Elastic constant C44 across crystals of four elements: locating a target value

Which of 10 crystals of four elements reaches an elastic constant C44 of 32.5 GPa, to within 2.0 GPa? Candidates are calculated in turn with MACE-MPA-0 in MACE. Values of the mean nearest-neighbour distance, known from earlier calculations, are given for each candidate in the table below.

| candidate | structure | mean nearest-neighbour distance (Å) |
|---|---|---|
| Na3AsH6O7 | R3 | 1.4590 |
| RbAlGeO4 | P6_3 | 1.9544 |
| InAuPdSn | P3m1 | 2.7827 |
| ZnCo3PdPt3 | P4mm | 2.6544 |
| Zn6TeSe4S | P3m1 | 2.4722 |
| Ca2GaAgTe4 | I-42m | 2.8178 |
| K2Ca2AsP | P4mm | 3.0200 |
| Ta3Nb3As4C2 | P-3m1 | 2.4735 |
| MgZnSi2O6 | R3 | 1.8304 |
| Cs2NaLaCl6 | P4/mmm | 3.0058 |

For crystals of four elements, earlier results link a larger mean nearest-neighbour distance with a lower elastic constant C44 in most cases, which indicates where to look next.

1. The first candidate is K2Ca2AsP, with an elastic constant C44 of 4.6 GPa.
2. With the result below the target, the search moves to a smaller mean nearest-neighbour distance and takes ZnCo3PdPt3 (2.6544 Å), which gives 114.2 GPa.
3. From a linear estimate, the target should correspond to a mean nearest-neighbour distance of about 2.9269 Å. Next is Cs2NaLaCl6, whose mean nearest-neighbour distance of 3.0058 Å is nearest to that, giving 6.6 GPa.
4. A linear estimate from the last two results places the target near a mean nearest-neighbour distance of 2.9212 Å. The closest remaining candidate is Ca2GaAgTe4 (2.8178 Å), which yields 5.7 GPa.
5. Against the rule of thumb, the value for Ca2GaAgTe4 is further from the target than before. The mean nearest-neighbour distance is therefore not all that counts, and further candidates follow. Since the result falls short of the target, the next choice is InAuPdSn, whose mean nearest-neighbour distance of 2.7827 Å is smaller. It yields 31.5 GPa.

This crystal is the one sought, which ends the search after five runs.